Target: a formation energy of -2.746 eV/atom within 0.080 eV/atom, among 8 crystals that contain ruthenium. Each candidate is calculated in turn with PBEsol in Quantum ESPRESSO. Values of mean nearest-neighbour distance for the candidates, taken from earlier calculations:

| candidate | structure | mean nearest-neighbour distance (Å) |
|---|---|---|
| Al3NiRu2 | Cmmm | 2.5200 |
| Ta2Nb2RuMoN6 | P-6 | 2.0510 |
| CaRuO3 | I4/mcm | 2.0274 |
| RhRu3 | P-6m2 | 2.6210 |
| Ru3Mo5 | C2/m | 2.5890 |
| TiAlNiRu | P4mm | 2.5532 |
| NiPdPtRu | Pmmm | 2.6617 |
| La2AlRuO6 | R-3 | 2.0121 |

In earlier results for crystals that contain ruthenium, the formation energy is mostly higher where the mean nearest-neighbour distance is larger. Candidates are chosen accordingly.

1. For TiAlNiRu, the first candidate, the formation energy is -0.659 eV/atom.
2. Too high, hence a smaller mean nearest-neighbour distance. CaRuO3, at 2.0274 Å, gives -1.875 eV/atom.
3. Too high. Next is La2AlRuO6, whose mean nearest-neighbour distance is smaller at 2.0121 Å, giving -2.780 eV/atom.

The result is within the tolerance, and this crystal is the one sought.